To identify a crystal with an electron affinity of 4.7 eV (tolerance 0.1 eV) among 9 films with (110) faces, HSE06@PBE calculations were run in GPAW 26.7.0 for one candidate at a time. Prior to these calculations, the structures were relaxed with r2SCAN. Previously calculated values of the band gap for the candidates are summarised below.

| candidate | crystal structure | film | band gap (eV) |
|---|---|---|---|
| AlAs(110) | zinc blende | 6.1 Å | 0.98 |
| AlSb(110) | zinc blende | 10.9 Å | 1.15 |
| Ba2YNbO6(110) | Fm-3m | 6.0 Å | 3.67 |
| SiGe2Sn(110) | I-42d | 4.2 Å, H-capped | 2.56 |
| ZnO(110) | P4_2/mnm | 13.7 Å | 2.71 |
| Si3Ge(110) | Pmma | 6.9 Å, H-capped | 2.53 |
| Rb2SiF6(110) | Fm-3m | 9.2 Å | 8.64 |
| BaSe(110) | rock salt | 11.6 Å | 2.36 |
| C(110) | diamond | 7.5 Å, H-capped | 2.94 |

Among films with (110) faces, earlier results showed that the electron affinity was mostly smaller where the band gap was larger, and candidates were chosen accordingly.

A first calculation for Ba2YNbO6(110) yielded an electron affinity of 2.5 eV. The next candidate, AlAs(110), was chosen for its smaller band gap of 0.98 eV, because the previous value was too low. It gave 4.8 eV. With this result, the crystal that was looked for had been found.